**A search among crystals of space group R-3m that contain tellurium for a chosen elastic constant C33**

We search 11 crystals of space group R-3m that contain tellurium for a crystal whose elastic constant C33 is 98.2 GPa to within 2.0 GPa. Each candidate is calculated separately with PET-OMAD-S, using UPET.

Earlier calculations provide the mean nearest-neighbour distance of all candidates, listed here.

```
candidate,mean nearest-neighbour distance (Å)
AgSbTe2,2.9676
CsBiTe2,3.3017
Pb2TeS,3.0369
Sn4TeS3,2.9108
AgBiTe2,3.0004
Ga2TeS,2.7121
LiSbTe2,2.9893
Bi3Sb2Te5,3.1480
CsYTe2,3.2401
Ge2TeS,2.7665
GaAuTe2,2.8634
```

Among crystals of space group R-3m that contain tellurium, a larger mean nearest-neighbour distance has mostly gone with a lower elastic constant C33 in earlier results. This guides which candidate to try next. Starting with CsYTe2, we obtain 53.7 GPa. This is too low, so we move to a crystal with a smaller mean nearest-neighbour distance: GaAuTe2, with 2.8634 Å. It gives 96.9 GPa. This crystal meets the target within the tolerance, and no further candidates need to be checked.